At what pressure does the band gap of Y2O3 (P-3m1) come to 4.174 eV, within 0.007 eV? This is answered by calculations with PBE, carried out in VASP. Calculations exist at 0, 2.5, 5 and 10 GPa. Settings in between were not run.

The search starts at 0 GPa, where the result is 4.155 eV. The first run used a setting at one end of the available range, and its value came out too low. Only settings on one side of it remain, so the next run uses 2.5 GPa. It gives 4.191 eV. The search ends without a match. Of the available settings, 0 GPa and 2.5 GPa are neighbours, and their results fall on either side of 4.174 eV. Neither lies within the tolerance. The nearer one is 2.5 GPa, at 4.191 eV. Interpolating linearly between them gives about 1.3 GPa for the target.